## Finding the right bulk modulus among crystals of space group Cm that contain arsenic

To find which of 13 crystals of space group Cm that contain arsenic reached a bulk modulus of 42.5 GPa, within 1.0 GPa, candidates were calculated singly with PET-OMat-S in UPET.

Earlier calculations had already given the mean nearest-neighbour distance of each candidate, as listed below.

```
candidate     mean nearest-neighbour distance (Å)
Al2InB3As6                                 2.2121
Zn3Al3As2PS3                               2.3643
Al6Sb3As2P                                 2.5004
AlGa5In2As8                                2.5104
Au4AsP5                                    2.2992
Al4SbAsP2                                  2.4326
Ga2BSbAs2                                  2.2822
AlGa6SbAs6                                 2.5009
GaIn2AsP2                                  2.4993
In6SbAs4P                                  2.6566
Al4As3P                                    2.4355
Ga2In2Sb3As                                2.6436
AlGa4InAs6                                 2.4987
```

Previous calculations on crystals of space group Cm that contain arsenic had shown a tendency for the bulk modulus to be lower when the mean nearest-neighbour distance was larger. That tendency guided which candidate came next.

1. The calculation for Ga2BSbAs2, the first candidate, gave 67.9 GPa.
2. That was too high, so the next candidate had a larger mean nearest-neighbour distance: Ga2In2Sb3As, with 2.6436 Å. It gave 42.9 GPa.

With that result, the search had found its crystal after two runs.